**CdPbTeS (R3m): finding the right share of Te replaced by As for a target lattice parameter a**

What share of Te replaced by As puts the lattice parameter a of CdPbTeS (R3m) at 4.2442 Å? Within 0.0030 Å is good enough. We try settings one by one with r2SCAN in the unnamed code. We can't pick any setting we like. We can run at 0, 7.69, 14.29 and 25 %, and only there.

First run: 7.69 %. Result: 4.2225 Å. We're below the target. Which way to move? One run can't say. So we try 25 %, and get 4.1910 Å. Wrong direction. We turn around and try 0 %. Result: 4.2428 Å. Close enough to 4.2442 Å. We can stop.